# Searching films that contain tantalum for a target electron affinity

We look for an electron affinity of 4.0 eV, within 0.1 eV, among 12 films that contain tantalum. One crystal is calculated at a time. The method is r2SCAN, and the program is VASP. Geometries were taken from a PBE relaxation done beforehand.

The following values of the band gap were calculated earlier. There is one per candidate.

| candidate | crystal structure | film | band gap (eV) |
|---|---|---|---|
| LiTaO3(11-20) | R3c | 5.2 Å | 4.28 |
| Ta2O5(010) | Cmmm | 19.7 Å | 1.33 |
| YTaO4(010) | P2/c | 5.5 Å | 5.17 |
| TaSiC2(11-20) | R3m | 6.4 Å | 0.31 |
| TaPO(010) | P2_1/c | 5.7 Å | 0.25 |
| HfTa2O6(10-10) | P-3m1 | 6.3 Å | 0.19 |
| TaAlO4(001) | C2/m | 12.4 Å | 4.32 |
| TaNbO5(100) | Pmn2_1 | 9.6 Å | 2.48 |
| TaNO(010) | P2_1/c | 10.1 Å | 0.91 |
| TaNbAsP(010) | Imm2 | 3.4 Å | 0.18 |
| Ba2YTaO6(110) | Fm-3m | 12.0 Å | 2.88 |
| Ta3N5(001) | Cmcm | 20.7 Å | 1.56 |

The choice of candidate relies on earlier results for films that contain tantalum. In those results, the electron affinity is mostly smaller where the band gap is larger.

For Ba2YTaO6(110), the first candidate, the electron affinity is 2.5 eV. This lies below the target. Next is HfTa2O6(10-10), whose band gap is smaller, at 0.19 eV. Its result is 4.8 eV. From a straight line through the last two results, the band gap should be about 1.13 eV. Ta2O5(010), with 1.33 eV, is the nearest one left. It gives 4.6 eV. This lies above the target. Next is TaNbO5(100), whose band gap is larger, at 2.48 eV. Its result is 4.0 eV. The search is complete after four runs. This crystal meets the target.